**Finding the biaxial strain in its plane that gives ZrPtTeSe3 (single layer) the wanted mean nearest-neighbour distance**

So here's the problem: for ZrPtTeSe3 (single layer), what biaxial strain in its plane gives a mean nearest-neighbour distance of 2.5654 Å, to within 0.0006 Å? We'll work it out with PBEsol calculations in GPAW 26.7.0. We can only run the calculation at a fixed set of settings, namely -2, -1, 0, +1 and +2 %.

We start at 0 % and get 2.5679 Å. The current value is too high. It is known that stretching a crystal usually moves its atoms apart. Following that, the next setting is -2 %, with a result of 2.5626 Å.

Using a straight line through the two latest runs, we'd expect the target at about -0.9 %. We run the nearest setting, -1 %, and get 2.5650 Å. This result is within the tolerance, which ends the search.